Which of 9 crystals of two elements has an elastic constant C11 of 98.07 GPa, within 20.00 GPa? We calculate the elastic constant C11 one candidate at a time with SCAN in VASP.

For each candidate, the volume per atom from earlier calculations is listed here.

| candidate | volume per atom (Å³) |
|---|---|
| ZrN (rock salt) | 12.05 |
| CaF2 (fluorite) | 13.26 |
| GaAu3 (Cu3Au type) | 16.69 |
| GaAs (zinc blende) | 22.74 |
| HfRu (CsCl type) | 16.43 |
| ZrC (rock salt) | 13.03 |
| NaF (rock salt) | 11.76 |
| MgAu3 (Cu3Au type) | 16.72 |
| TaC (rock salt) | 10.98 |

For crystals of two elements, earlier results show that the elastic constant C11 is mostly lower where the volume per atom is larger. We let this guide the search.

The first candidate is ZrN, with an elastic constant C11 of 561.03 GPa. The value is above the target. A larger volume per atom is therefore sought, and MgAu3 (16.72 Å³) is calculated next, giving 159.45 GPa. That result is too high, so a crystal with a larger volume per atom comes next: GaAs, whose volume per atom is 22.74 Å³. It gives 106.10 GPa. That matches the target within the tolerance. This crystal is the one we were looking for.